Target: minimum direct gap equal to 6.89 eV within 0.10 eV, among 8 crystals that contain silicon. Method revPBE+D3(BJ), code CP2K 2026.2, one candidate per run. The structures had been relaxed with PBE beforehand.

Known beforehand for each candidate is its mean atomic mass:

| candidate | structure | mean atomic mass (u) |
|---|---|---|
| Si2GeSn3N8 | Pm | 42.64 |
| SiO2 | C2 | 20.03 |
| Si5SnC6 | P3m1 | 27.60 |
| Si3N4 | P6_3/m | 20.04 |
| Si4SnC5 | R3m | 29.11 |
| Si3P4 | P6_3 | 29.74 |
| Si3N4 | P31c | 20.04 |
| SnSiO4 | I4_1/amd | 35.13 |

For crystals that contain silicon, previous results show a trend: higher mean atomic mass, mostly smaller minimum direct gap. The choice of candidates follows it.

1. Si3P4 first: 0.71 eV.
2. Below target, so the next candidate has a lower mean atomic mass: SiO2 at 20.03 u. It gives 6.89 eV.

That is close enough to 6.89 eV to be within the tolerance, so this crystal is the one sought.